In this section, the biaxial strain in the (111) plane was sought at which the mean nearest-neighbour distance of CsSnI3 (cubic perovskite) reached 3.2983 Å to within 0.0020 Å. The runs were made with PBEsol in GPAW. No settings other than -2.4, -1.6, -0.8 and 0 % could be used for the runs.

At 0 %, the first calculation yielded 3.3341 Å.

The value obtained so far was too high. Since stretching a crystal usually moves its atoms apart, the next run used -0.8 %, which gave 3.3227 Å.

A straight line through the last two runs reached the target at about -2.51 %. The nearest available setting was -2.4 %, which gave 3.2993 Å.

The result was therefore close enough to the target of 3.2983 Å, and no further runs were made.